Among 10 crystals that contain iron, I looked for one with a density of states near the Fermi level of 0.281 states/eV per atom, within 0.010 states/eV per atom. I calculated the density of states near the Fermi level with PBE+rVV10L in VASP, one candidate at a time. I took the crystal structures as relaxed with PBEsol and did not relax them again.

Each candidate is listed below with its mean atomic mass, known in advance.

```
candidate    structure  mean atomic mass (u)
CrFeGe           P-62m                    60
TaFeGe           P-62m                   103
Fe3Ge       Cu3Au type                    60
FeCu2GeS4        I-42m                    48
Zn3FeNi3Ge        P4mm                    63
FeTe         NiAs type                    92
YScFe4           F-43m                    60
Mn3Zn4Fe        P4/mmm                    60
FeNi3Ir3Ge        P4mm                   110
LaFeO3            R-3c                    49
```

For crystals that contain iron, the earlier data suggest a pattern: the mean atomic mass and the density of states near the Fermi level mostly rise together. So when I needed a higher density of states near the Fermi level, I looked at candidates with a higher mean atomic mass.

1. I calculated Zn3FeNi3Ge first. The result was 0.676 states/eV per atom.
2. To bring the value down, I turned to a crystal with a lower mean atomic mass. That was FeCu2GeS4, at 48 u, which gave 0.276 states/eV per atom.

That matches the target of 0.281 states/eV per atom within the tolerance, which makes this crystal the one sought. The search took two runs.